# Finding a crystal with the right maximum zone-centre phonon frequency without LO shift among crystals that contain sulfur

Which of these 11 crystals that contain sulfur has a maximum zone-centre phonon frequency without LO shift of 306.39 cm⁻¹, give or take 6.00 cm⁻¹? We go through them one by one, computing the maximum zone-centre phonon frequency without LO shift with CHGNet 0.3.0 in the chgnet package. From earlier calculations we already know the volume per atom of each candidate, which is listed here:

```
candidate  structure  volume per atom (Å³)
CdS         wurtzite                26.228
Cd2TeS        P4/mmm                25.495
MnS        NiAs type                17.177
ZnS         wurtzite                20.282
LiNbS2      P6_3/mmc                15.874
LaS        rock salt                25.370
FeCuSO          P3m1                15.195
Cr2S3            R-3                17.507
GeSnTeS          R3m                26.530
SnPb3S4         Cmmm                26.620
Ti3GeS4O       P-6m2                17.458
```

So, going by earlier results for crystals that contain sulfur, a larger volume per atom mostly means a lower maximum zone-centre phonon frequency without LO shift, and that is how the candidate is chosen.

Beginning with SnPb3S4, we get a maximum zone-centre phonon frequency without LO shift of 243.10 cm⁻¹. The value is too low. The next choice is therefore LaS, which has a smaller volume per atom of 25.370 Å³, and its result is 171.69 cm⁻¹. That went the wrong way: LaS takes us further from the target, which shows the volume per atom alone doesn't decide it. We keep going. Since that is too low, ZnS, with a smaller volume per atom of 20.282 Å³, is next. Result: 249.77 cm⁻¹. Drawing a straight line through the last two points, the target should sit near a volume per atom of 16.592 Å³. The closest remaining candidate is MnS, at 17.177 Å³, which gives 179.42 cm⁻¹. The result for MnS moved away from the target, against the rule of thumb, so the volume per atom isn't the whole story. Still, the search goes on. We're below the target, so we pick FeCuSO, whose volume per atom of 15.195 Å³ is smaller. That gives 311.54 cm⁻¹. That matches the target of 306.39 cm⁻¹, so this is the crystal the search was after.